At which share of N replaced by P does the lattice parameter c of BN (P6_3/mmc) reach 6.7327 Å, to within 0.0500 Å? We answer this with rev-vdW-DF2 calculations in VASP. Runs are possible only at the following settings: 0, 33.3, 66.7, 83.3 and 100 %.

The search begins with a run at 100 %, which gives 7.7329 Å. Starting from an extreme setting gave a value that is too high. That leaves settings on one side only, and the next run, with 83.3 %, gives 7.5348 Å. A straight line through the two latest results hits the target at about 16 %. The closest setting is 0 %, with a result of 6.4978 Å. From the last two runs, a linear estimate places the target at about 19 %. At 33.3 %, the nearest available setting, we obtain 6.7362 Å. The result lies within the tolerance, and the search is done after four runs.